The aim is to find the biaxial strain in the plane normal to [001] at which KMgF3 (cubic perovskite) has a band gap of 7.22 eV, within 0.01 eV. The band gap is calculated with PBE in the unnamed plane-wave code. Calculations are available only at -3, -2.4, -1.8, -1.2, -0.6 and 0 %.

At 0 %, the first run yields 6.96 eV. The value from the first run, at the end of the range, is too low. The search therefore continues on the one remaining side with -1.8 %, which yields 7.12 eV. A linear estimate from the last two runs places the target near -2.92 %. The closest setting that can be run is -3 %, and it gives 7.22 eV. The result lies within the tolerance, so the search stops here.